A series of rigid-ion Morse calculations in LAMMPS 22 Jul 2025 was undertaken to establish the biaxial strain in the (0001) plane at which the mean nearest-neighbour distance of ScAlO3 (R3c) lies within 0.0020 Å of 1.8958 Å. Runs are possible at 0, +1, +2 and +3 % and at no other settings.

The initial run was made at +2 % and produced 1.8907 Å. Because stretching a crystal usually moves its atoms apart, a value that is too low indicates which side of the range to pursue. The run at +3 % was chosen on that basis and yields 1.8990 Å. The available settings do not permit a result within the tolerance. The results for +2 % and +3 %, which are adjacent, bracket the target of 1.8958 Å without either falling inside the tolerance. The setting +3 % comes nearest, with 1.8990 Å, and linear interpolation gives an estimate of about +2.6 % for the target.